Among 12 crystals that contain aluminium, we seek a crystal whose degree of spin polarisation near the Fermi level equals 100 % to within 4 %. Candidates are calculated one after the other with PBE, using Quantum ESPRESSO 7.5.

For each candidate, the table below gives the mean nearest-neighbour distance obtained in previous calculations.

\begin{tabular}{lrr}
\hline
candidate & structure & mean nearest-neighbour distance (Å) \\
\hline
Al2Co2Ag & I4/mmm & 2.542 \\
Ti3Al2Cu & P2/m & 2.709 \\
AlCoNiCu & F-43m & 2.478 \\
Al2RuBiO6 & R3 & 1.953 \\
Mn2Al2GaPb & P4mm & 2.611 \\
Al2Co2Cu & R-3m & 2.474 \\
Al2Co2Pt & I4/mmm & 2.520 \\
Mn2ZnAl & P4/mmm & 2.624 \\
MnAlCoCu & P4mm & 2.513 \\
AlCoAg2 & Heusler & 2.700 \\
LuTiAl2O6 & P4/mmm & 1.974 \\
Al4CoNi2Pt & I4/mmm & 2.552 \\
\hline
\end{tabular}

The selection relies on a trend found earlier for crystals that contain aluminium: a larger mean nearest-neighbour distance mostly accompanies a lower degree of spin polarisation near the Fermi level.

1. For AlCoNiCu, the first candidate, the calculation gives 64 %.
2. This is too low, so a crystal with a smaller mean nearest-neighbour distance is taken next: Al2RuBiO6, with a mean nearest-neighbour distance of 1.953 Å. It gives 98 %.

The crystal sought has thereby been found, after two runs in total.